Using GPAW 26.7.0 with PBEsol, we looked for the biaxial strain in the (001) plane at which HfSi2SnO8 (I-4m2) attains a minimum direct gap of 2.75 eV, accepting results within 0.02 eV. Before the calculations reported here, each structure was relaxed with PBE. Runs are available at -3.6, -2.4, -1.2 and 0 % and at no other settings.

At -1.2 %, the starting point, the result is 2.47 eV. The value lies below the target. With only one point we cannot tell the direction, so we tried -2.4 % next and obtained 2.62 eV.

Following a straight line through the two most recent runs, we expect the target around -3.4 %. At -3.6 %, the nearest available setting, we obtain 2.76 eV. This meets the target of 2.75 eV within the tolerance, which concludes the search.